Finding the strain along [111] under uniaxial stress that gives Cu2O (Pn-3m) a chosen maximum zone-centre phonon frequency without LO shift

The question here is at which strain along [111] under uniaxial stress the maximum zone-centre phonon frequency without LO shift of Cu2O (Pn-3m) reaches 710 cm⁻¹, within 1 cm⁻¹. We answer it with calculations using rigid-ion Morse in LAMMPS 22 Jul 2025. Results can be looked up for the settings -3, -1.5, 0, +1.5 and +3 %, but not for any intermediate setting.

The search begins with a run at +3 %. The result is 702 cm⁻¹. With the first run at the edge of the range and its value too low, there is just one direction left. We continue with +1.5 % and obtain 704 cm⁻¹. A straight line through the two latest points meets the target at roughly -3.0 %, so the next run is at the nearest available setting, -3 %. It yields 718 cm⁻¹. Drawing a straight line through the last two results, we expect the target at about -0.4 %. The run at 0 %, the nearest setting we can use, gives 706 cm⁻¹. From a linear estimate based on the last two runs, the target should lie at about -1.0 %. Running at -1.5 %, the closest available setting, gives 713 cm⁻¹. The closest result is 713 cm⁻¹, obtained with -1.5 %. That setting and its neighbour form the pair -1.5 % and 0 %, whose results bracket 710 cm⁻¹ without either falling within the tolerance. A straight line between them meets the target at approximately -0.9 %.